ZnNiSn2 (P-3m1): adjusting thickness of a film with (10-10) faces to reach a prescribed density of states near the Fermi level

Calculations with PBEsol, performed in GPAW 26.7.0, are used to determine the thickness of a film with (10-10) faces at which the density of states near the Fermi level of ZnNiSn2 (P-3m1) equals 0.444 states/eV per atom to within 0.002 states/eV per atom. Within this study, a crystal can be evaluated at 3.6, 7.2, 10.8 and 14.4 Å only.

The search begins at 7.2 Å, where the result is 0.648 states/eV per atom. As the result exceeds the target and its dependence on the setting is not yet known, a second point is taken at 3.6 Å, which gives 0.673 states/eV per atom.

This step went in the wrong direction, so the search turns to 10.8 Å, on the opposite side. The result is 0.443 states/eV per atom. With this result inside the tolerance, the search is complete after three runs.